We sought the pressure at which the volume per atom of Cu2Se (Pn-3m) reaches 22.235 Å³ within 0.070 Å³, using PBEsol calculations in VASP. Calculations are available only at the following settings: 0, 1.5, 3 and 4.5 GPa.

The first run, at 0 GPa, gives 22.742 Å³.

Because pressure lowers the volume per atom, a value that is too high indicates on which side the target lies. The next run was therefore made at 1.5 GPa and yielded 22.216 Å³. The search concludes at 1.5 GPa, whose value of 22.216 Å³ meets the target.